Finding the biaxial strain in the (001) plane that gives NbO2 (I4_1/amd) a wanted volume per atom

Question: what biaxial strain in the (001) plane gives NbO2 (I4_1/amd) a volume per atom of 11.21 Å³, within 0.06 Å³? Runs at several settings with PBEsol in Quantum ESPRESSO 7.5 answer it. The calculations are limited to -3, -1.5, 0, +1.5 and +3 %, and no other settings are possible.

Run 1 is at 0 %. It gives 11.64 Å³.

So far the result is too high. From physics we know that stretching a crystal usually gives it more volume. Following that, the next run is at −3 %, which gives 11.06 Å³.

Between −3 % and 0 % the value passes the target, so the next setting is −1.5 %. The result is 11.35 Å³.

Settings −3 % and −1.5 % are neighbours, and their results bracket 11.21 Å³. Neither is close enough. The nearest result comes from −1.5 % (11.35 Å³). Linear interpolation puts the target near −2.2 %.